We searched 9 films with (11-20) faces for one with an ionisation energy of 5.6 eV, to within 0.1 eV. Candidates were calculated one after the other with r2SCAN+SOC in the unnamed code. The crystal structures used here had been relaxed beforehand with r2SCAN. From earlier calculations, the band gap of each candidate is known. We list these values here.

| candidate | crystal structure | film | band gap (eV) |
|---|---|---|---|
| InCdSbS(11-20) | R3m | 6.6 Å | 1.4 |
| CuSiAsS(11-20) | R3m | 9.4 Å | 0.4 |
| SrCuAs(11-20) | P6_3/mmc | 6.3 Å | 0.5 |
| InP(11-20) | wurtzite | 10.4 Å | 1.7 |
| HgGeS(11-20) | P3m1 | 5.3 Å | 1.3 |
| CuGeAsSe(11-20) | R3m | 3.9 Å | 1.1 |
| BaHfAs2(11-20) | R-3m | 8.0 Å | 0.5 |
| Sr2Au2AsP(11-20) | P-6m2 | 4.4 Å | 0.9 |
| Ge3Sn(11-20) | P3m1 | 8.3 Å, H-capped | 1.3 |

For films with (11-20) faces, earlier results indicate that the ionisation energy is mostly higher where the band gap is larger. The choice of candidates follows this trend.

The first candidate is SrCuAs(11-20), whose ionisation energy comes out as 3.8 eV. Too low a value calls for a larger band gap. The next candidate is InCdSbS(11-20), at 1.4 eV, and it gives 5.3 eV. From the last two results, a straight line suggests a band gap of about 1.6 eV. The nearest candidate still available is InP(11-20), with 1.7 eV, and its result is 5.5 eV. The target of 5.6 eV is met by InP(11-20), with 5.5 eV. The search needed three runs.